Target: a volume per atom of 12.04 Å³ ± 0.01 Å³ for TaNb3B4 (Pm-3m). Parameter varied: strain along [110] under uniaxial stress. Method: PBEsol, the unnamed code. Calculations can be carried out at the following settings only: -1.6, -0.8, 0, +0.8 and +1.6 %.

First setting: 0 %. Result: 11.95 Å³. The current result is too low. It is known that stretching a crystal usually gives it more volume, so the search moves to +0.8 %, where the value is 11.99 Å³.

On a linear estimate the target lies at about +1.80 %. Of the settings available, +1.6 % is nearest. It gives 12.04 Å³. The result agrees with the target of 12.04 Å³ to within the tolerance, so the search is complete after three runs.